Runs with r2SCAN in VASP are used to locate the share of Te replaced by Se at which the maximum atomic spin moment of HfVTe2S2 (single layer) equals 1.350 μB, within 0.009 μB. The calculations can be done at 0, 25, 50, 75 and 100 % and at no other settings.

Starting at 25 %, the result is 1.536 μB. Result too high, direction unknown from one point. Run at 0 % gives 1.539 μB. The value moved away from the target, so the next run is at 50 %, on the opposite side. It gives 1.485 μB. Same direction, further: run at 75 %, giving 1.443 μB. Not yet far enough. Continuing in the same direction to 100 % gives 1.351 μB. That meets the target 1.350 μB within tolerance. Search stopped after five runs.